## Matching a wanted volume per atom in V2W2Te3S5 (Cm) by changing the biaxial strain in the (100) plane

You want to know what biaxial strain in the (100) plane brings the volume per atom of V2W2Te3S5 (Cm) to 19.91 Å³, give or take 0.06 Å³. I find out with PBE+D3(BJ) in the unnamed plane-wave code. Keep in mind that the setup allows -2.4, -1.2, 0, +1.2 and +2.4 % and nothing else.

My first run is at 0 %. It gives 19.31 Å³.

So far the value comes out too low. I choose +1.2 % next because stretching a crystal usually gives it more volume, and it gives 19.61 Å³.

A straight line through the last two runs reaches the target at about +2.4 %. The nearest setting available is +2.4 %, and it gives 19.93 Å³.

It falls within the tolerance, which ends the search after three runs.